**The ionisation energy we want: a search through films that contain gallium**

You want to know which of 13 films that contain gallium comes to an ionisation energy of 5.410 eV, give or take 0.030 eV. I work through them one at a time with PBEsol in VASP 6.6.1. The mean nearest-neighbour distance of each candidate is known from earlier calculations and appears in the table below.

\begin{tabular}{lrrr}
\hline
candidate & crystal structure & film & mean nearest-neighbour distance (Å) \\
\hline
Ga2AsP(100) & P-4m2 & 9.8 Å & 2.374 \\
GaCuSe2(110) & I-42d & 4.0 Å & 2.339 \\
GaInO3(100) & C2/m & 12.7 Å & 1.908 \\
Al3Ga2Sb5(11-20) & R3m & 4.3 Å & 2.617 \\
Al2GaAs2P(11-20) & P3m1 & 5.9 Å & 2.394 \\
CsGaSe3(010) & P2\_1/c & 6.4 Å & 2.620 \\
Ga3SbP2(11-20) & P3m1 & 4.0 Å & 2.345 \\
GaN(10-10) & – & 8 Å, Ga at the surface & 1.872 \\
GaInAsP(11-20) & P3m1 & 6.1 Å & 2.426 \\
Ga3AsP2(010) & Imm2 & 17.5 Å & 2.360 \\
Ga5Sb4As(010) & Cm & 4.3 Å & 2.532 \\
Ga3In2As3P2(010) & Imm2 & 8.1 Å & 2.439 \\
AlGaInAs3(100) & – & 8 Å, As at the surface & 2.477 \\
\hline
\end{tabular}

Earlier results for films that contain gallium show that those with a larger mean nearest-neighbour distance mostly have a lower ionisation energy, and I use that to guide the choice.

I start with Ga3In2As3P2(010), which gives 4.910 eV.

The result falls short, so a crystal with a smaller mean nearest-neighbour distance comes next. For Ga3SbP2(11-20) (2.345 Å) I get 5.301 eV.

A linear estimate places the target at a mean nearest-neighbour distance near 2.319 Å. Among the remaining crystals, GaCuSe2(110) with 2.339 Å is closest. It gives 5.608 eV.

The search stops here. Going by the results and the rule that guides the search, the crystal we want has a mean nearest-neighbour distance from 2.339 Å to 2.345 Å. No remaining candidate falls there, and the nearest value I find is 5.301 eV, for Ga3SbP2(11-20).